## Search for the strain along [100] under uniaxial stress at which ZrTiCN (P4/mmm) reaches a target Fermi velocity

Sought: the strain along [100] under uniaxial stress at which ZrTiCN (P4/mmm) has a Fermi velocity of 6.143 ×10⁵ m/s, within 0.005 ×10⁵ m/s. Calculated with PBEsol in Elk. Geometries come from a prior relaxation with r2SCAN. Calculations can be run at -1.5, 0, +1.5 and +3 % only.

Starting at 0 % gives 6.121 ×10⁵ m/s. Too low, with no direction known from one run. A second run at +1.5 % yields 6.094 ×10⁵ m/s.

The last two runs, joined by a straight line, put the target at about -1.2 %. The run at -1.5 %, nearest available, gives 6.145 ×10⁵ m/s. The result is within the tolerance, and the search stops.